### Searching films that contain zirconium for a given electron affinity

Question: which of 13 films that contain zirconium has an electron affinity of 2.22 eV, within 0.10 eV? We calculate the electron affinity with PBE in Quantum ESPRESSO, one candidate at a time. Structure relaxation was done separately, with PBEsol.

For every candidate, the band gap is available from earlier calculations. They are listed below.

```
candidate          crystal structure                    film  band gap (eV)
ZrHfO4(001)                        –   7 Å, O at the surface          3.707
ZrSiO4(001)                        –   8 Å, O at the surface          4.173
ZrO2(010)                       Pnma                   6.8 Å          3.538
Zr2AuIrSn2(11-20)                R3m                   4.5 Å          0.160
ZrSnS4(110)                        –   8 Å, S at the surface          0.927
Zr3Si3Se4O8(001)                   –  8 Å, Se at the surface          0.320
SrZrO3(100)                     Pnma                  11.6 Å          3.670
ZrHfS4(010)                   P2_1/c                  12.5 Å          0.995
Zr3Sn3Te2S10(110)                  –  8 Å, Te at the surface          0.312
Zr3Si3S4O8(001)                    –   8 Å, S at the surface          1.264
ZrGeO4(100)                    I-4m2                   7.6 Å          2.836
Zr2SO3(100)                        –  10 Å, S at the surface          1.402
ZrS2(010)                     P2_1/c                  12.7 Å          0.764
```

The choice is guided by earlier results for films that contain zirconium, in which a larger band gap mostly meant a smaller electron affinity. The first run, for ZrHfO4(001), gives 2.07 eV. The value falls short. A smaller band gap should help, so ZrO2(010), at 3.538 eV. It gives 2.18 eV. That settles it. This crystal is the one looked for.